## Screening crystals that contain phosphorus for a target bulk modulus

This brief records a search among 8 crystals that contain phosphorus for a bulk modulus of 66.1 GPa (tolerance 3.0 GPa). Each candidate is calculated in turn with UPET at the PET-OMAD-S level. Earlier calculations provide the formation energy for every candidate, as given in the following table.

| candidate | structure | formation energy (eV/atom) |
|---|---|---|
| Al4SbAs2P | Cm | -0.3564 |
| Al5BPN5 | P3m1 | -1.2629 |
| Al2AsP | R3m | -0.4933 |
| Ga2In3P5 | I-4m2 | -0.2622 |
| AlGa4P5 | I-4 | -0.4339 |
| Al2GaPN2 | P3m1 | -0.6398 |
| Ga2InP3 | I-4m2 | -0.3178 |
| Ga2InAsP2 | P4mm | -0.0298 |

Among crystals that contain phosphorus, a higher formation energy has in earlier results mostly gone together with a lower bulk modulus. The search makes use of this tendency.

For the first candidate, AlGa4P5, the bulk modulus comes out as 79.2 GPa. The last value being too high, Ga2InP3 follows, with a higher formation energy of -0.3178 eV/atom. It returns 72.4 GPa. On a linear estimate from the last two results, a formation energy of roughly -0.2102 eV/atom is required. The nearest remaining candidate is Ga2In3P5, at -0.2622 eV/atom, which yields 69.6 GPa. The value lies above the target. Moving to a higher formation energy, the next choice is Ga2InAsP2 (formation energy: -0.0298 eV/atom), with the result 67.0 GPa. Since the value is sufficiently close to the target of 66.1 GPa, this is the crystal that was being looked for. The search required four runs.